Using PBE in CP2K, we search for the pressure that brings the volume per atom of Mo (bcc) to 15.48 Å³, accepting any result within 0.02 Å³. Only the settings 0, 2.5, 5 and 7.5 GPa are available for runs.

A first run at 0 GPa yields 15.92 Å³. Our current value was too high. Physics helps here: pressure lowers the volume per atom. That fixes the side of the next setting, 5 GPa, and the run there gave 15.62 Å³. The last two runs define a straight line that crosses the target at about 7.3 GPa. At 7.5 GPa, the closest setting we can use, the result is 15.49 Å³. This lies close enough to the target value of 15.48 Å³, so no further runs are needed.